**Which pressure brings the mean nearest-neighbour distance of BeTe (zinc blende) to a set value?**

We look for the pressure that brings the mean nearest-neighbour distance of BeTe (zinc blende) to 2.408 Å, with a tolerance of 0.003 Å. Each run uses LDA in Quantum ESPRESSO. For this task, you pick your runs from 0, 2, 4 and 6 GPa and from nothing else.

At 6 GPa, the first calculation yields 2.344 Å. The current value is too low. From physics we know that pressure usually brings the atoms closer together, so 2 GPa is the sensible next choice. It yields 2.383 Å. A linear estimate from the last two runs points to about -0.6 GPa. You take the closest setting, 0 GPa, and get 2.407 Å. That meets the target within the tolerance. The search ends here, after three runs.

Here are all the runs so far, listed in the order in which they were done.

| pressure (GPa) | mean nearest-neighbour distance (Å) |
|---|---|
| 6 | 2.344 |
| 2 | 2.383 |
| 0 | 2.407 |